We set out to find which of 12 crystals that contain nitrogen has a density of 10.49 g/cm³, within 0.30 g/cm³, calculating the density with PBEsol in VASP for one candidate at a time. The mean atomic mass of every candidate is already known and is listed in the table below.

```
candidate          mean atomic mass (u)
TaNb5N6 (C2/m)                       61
Zr2Hf2CN3 (P-3m1)                    74
GaIn3N4 (P3m1)                       59
YSc2Ga3N6 (P3m1)                     39
Cs2Rb2NCl (Pm)                       81
TaNbN (P31m)                         96
Sc2AlInN4 (I-4m2)                    36
Nb3C2N (P6_322)                      53
Zr5MoN6 (P-6m2)                      53
AgAsN2 (I-42d)                       53
Zn4SiGe2SnN8 (P1)                    42
CaMg2PN (P4/mmm)                     27
```

Within crystals that contain nitrogen, earlier results show the mean atomic mass and the density rising together for the most part, with a higher mean atomic mass mostly meaning a higher density, and this informed the order of the search. The first candidate was Zr5MoN6, whose density came out as 7.70 g/cm³. This is too low, so we turned next to a crystal with a higher mean atomic mass, namely Zr2Hf2CN3, whose mean atomic mass is 74 u. It gave 10.44 g/cm³. The search therefore stopped with this crystal as the one being looked for.